I searched 11 crystals of 5 elements for a formation energy of -0.777 eV/atom, with a tolerance of 0.070 eV/atom, calculating one candidate at a time with PBEsol in VASP.

The table below lists the volume per atom of every candidate, as known from earlier calculations.

| candidate | volume per atom (Å³) |
|---|---|
| Ni2PdIrSi2Ge2 (Pm) | 13.8 |
| RbCdH2I3O (Cc) | 29.8 |
| NaSrLiGeS4 (I-4) | 21.7 |
| ScAlGa3InN6 (Cm) | 12.3 |
| BaSrZrSnO6 (Pmmm) | 14.1 |
| AlGaIn2SbAs3 (Pmm2) | 26.8 |
| Mg2WMoH4O10 (P1) | 11.8 |
| CaMgZn2Sn2Se8 (C2) | 27.8 |
| ScMnFeBiO6 (R3) | 10.9 |
| Al2GaInSe2S4 (Pm) | 23.9 |
| Cd2Cu4Sn2Te7S (Cm) | 28.3 |

Among crystals of 5 elements, a larger volume per atom has mostly gone with a higher formation energy in earlier results. I relied on that when picking candidates.

For Cd2Cu4Sn2Te7S, my first candidate, the formation energy is -0.188 eV/atom. This is too high, so a crystal with a smaller volume per atom is next: Al2GaInSe2S4, with 23.9 Å³. It gives -0.730 eV/atom. This crystal is the one I was searching for.